Finding the strain along [1-100] under uniaxial stress that gives Co3Mo (P6_3/mmc) its wanted mean nearest-neighbour distance

For Co3Mo (P6_3/mmc), we search for the strain along [1-100] under uniaxial stress that brings the mean nearest-neighbour distance to 2.449 Å, within 0.002 Å. Each run uses PBEsol in the unnamed plane-wave code. Only the settings -3, -2, -1 and 0 % are available for a run, and the search stays within them.

Starting at 0 %, we find 2.462 Å. The current result is too high. Since stretching a crystal usually moves its atoms apart, the next run moves to −2 %, which gives 2.435 Å.

Drawing a straight line through the last two results, we expect the target at about −1.0 %. The closest setting we can use is −1 %, which yields 2.450 Å. That is close enough to the target of 2.449 Å, and the search ends here.